Calculations with LDA in VASP, carried out for one candidate at a time, are used to find which of 16 crystals that contain zirconium has a band gap of 2.962 eV within 0.100 eV. The crystal structures were relaxed beforehand with PBE+D3(BJ).

The following table gives the known mean atomic mass of every candidate.

```
candidate    structure  mean atomic mass (u)
Zr2Br3Cl5           P1                    60
ZrHfS4           P-3m1                    66
ZrBr3Cl             P1                    73
ZrBr2Cl2            P2                    64
Zr2Sn2Se3S5         Pm                    68
ZrCl4             P2/c                    47
ZrTiSe4          P-3m1                    76
ZrMo2O8          P-3m1                    37
ZrPtSe4           P2/c                   100
ZrV2Se5S          P3m1                    69
Zr2Te3Se         P-3m1                   107
ZrHfTiSe6         P312                    88
ZrTiTe2N           R3m                    82
ZrHfI8              P2                   128
ZrHfTeSeS2          Pm                    90
Zr2PtSnS8         C2/m                    63
```

Earlier results for crystals that contain zirconium show that those with a higher mean atomic mass mostly have a smaller band gap. This trend guides the choice of candidates. ZrTiSe4 is taken first and gives 0.000 eV. As the result falls short of the target, the next candidate has a lower mean atomic mass. This is ZrMo2O8, at 37 u, which gives 3.122 eV. A linear estimate from the last two results puts the target near a mean atomic mass of 39 u. The nearest remaining candidate is ZrCl4, at 47 u, which yields 3.447 eV. Contrary to the guide, the result for ZrCl4 lies further from the target. The mean atomic mass alone does not decide the outcome, so the search proceeds. A result above the target calls for a crystal with a higher mean atomic mass. The next candidate, Zr2Br3Cl5 (60 u), gives 2.960 eV. This crystal thus meets the target of 2.962 eV within the tolerance and ends the search after four runs.